Finding the pressure that gives CsAu (CsCl type) the right minimum direct gap

This search looks for the pressure that brings the minimum direct gap of CsAu (CsCl type) to 0.589 eV, to within 0.080 eV, using PBEsol in VASP. Because runs can only be performed at 0, 2, 4 and 8 GPa, the question comes down to choosing among these settings.

The search begins at 0 GPa, where the result is 1.316 eV.

The search began at the edge of the range, where the result turned out too high. That narrowed the options to settings on one side only, and the following run, with 4 GPa, gives 0.727 eV.

Since the last step was on course but too small, the next run is placed further along, at 8 GPa, and yields 0.346 eV.

The search closes without a match. The target of 0.589 eV lies between the results for 4 GPa and 8 GPa, two adjacent settings, but both miss by more than the tolerance allows. Of the pair, 4 GPa comes nearest with 0.727 eV. Interpolating linearly between them puts the target at about 5.4 GPa.